# Mean nearest-neighbour distance of crystals that contain lithium: screening for a target value

Target: mean nearest-neighbour distance of 2.9642 Å, within 0.0300 Å, among 11 crystals that contain lithium. Method SevenNet-l3i5, program SevenNet 0.13.0, one candidate per run. For every candidate the mean atomic mass is known beforehand. It is given below.

```
candidate  structure  mean atomic mass (u)
LiAl2Ag2      P4/nmm                  55.3
LiCuI2        P4/mmm                  81.1
LiLu2Pt      Heusler                 138.0
LiBeAs        P4/nmm                  30.3
LiGaO2      I4_1/amd                  27.2
Sr2LiAuO4     P4/mmm                  55.4
NaLiMn2S4       Pmm2                  33.5
Li2NbVS6          R3                  35.0
LiCoAs        P4/nmm                  46.9
LiZrSiAs      P4/nmm                  50.3
Li3NbTe3S        R3m                  66.1
```

Previous results show that, for crystals that contain lithium, the mean atomic masses and mean nearest-neighbour distances mostly rise together: a higher mean atomic mass goes with a larger mean nearest-neighbour distance. The choice was made accordingly.

The search begins with Sr2LiAuO4, which gives 2.2040 Å. Below target, hence a candidate with a higher mean atomic mass: LiLu2Pt (mean atomic mass 138.0 u) gives 2.9826 Å. This matches the target within the tolerance, and the search ends with this crystal.